Using MACE-MPA-0 in MACE, we look for the biaxial strain in the (11-20) plane at which MgCd2SeS2 (P3m1) has a maximum zone-centre phonon frequency without LO shift of 332.5 cm⁻¹, give or take 0.5 cm⁻¹. The available settings are -2.4, -1.6, -0.8 and 0 %. Calculations at any other setting cannot be requested.

We start at 0 % and obtain 325.6 cm⁻¹.
With the first result too low and the first setting already at the edge of the range, there is only one direction left to search. Running -0.8 % next gives 329.0 cm⁻¹.
The linear estimate from the last two runs is about -1.62 %, so the next run is at -1.6 %, the nearest available setting. It gives 332.2 cm⁻¹.
Since this is close enough to 332.5 cm⁻¹, within the tolerance, no further runs are needed. The search took three runs in total.